**Screening crystals of space group Cm that contain oxygen for a wanted value of Young's modulus**

Here I look among 12 crystals of space group Cm that contain oxygen for one with a Young's modulus of 208.70 GPa within 5.00 GPa, calculating each candidate in turn with SevenNet-l3i5 in SevenNet 0.13.0. I start from the formation energies found in earlier calculations, listed here for each candidate.

| candidate | formation energy (eV/atom) |
|---|---|
| Sc2HfSiO7 | -3.2948 |
| HfSnPb4Sb2O13 | -1.7198 |
| Al2Ga2GeO8 | -2.2453 |
| MgZnO2 | -2.0366 |
| Mg2Zn2Cd2SO5 | -1.4714 |
| InPN2O | -0.5137 |
| ScZn2Al3O8 | -2.6081 |
| Rb6AlInO6 | -1.6325 |
| ZnCdSn2O6 | -1.4170 |
| HfGeN2O | -1.3328 |
| MgCd2Cu2HgO6 | -0.8918 |
| MgZn4HgO6 | -1.3867 |

Earlier results for crystals of space group Cm that contain oxygen show that those with a higher formation energy mostly have a lower Young's modulus. I use this to choose the next candidate.

First I calculate HfSnPb4Sb2O13: 169.78 GPa.

The value is too low, so the next candidate is Al2Ga2GeO8, with a lower formation energy of -2.2453 eV/atom. It yields 205.55 GPa.

That matches the target of 208.70 GPa within the tolerance, so I stop here.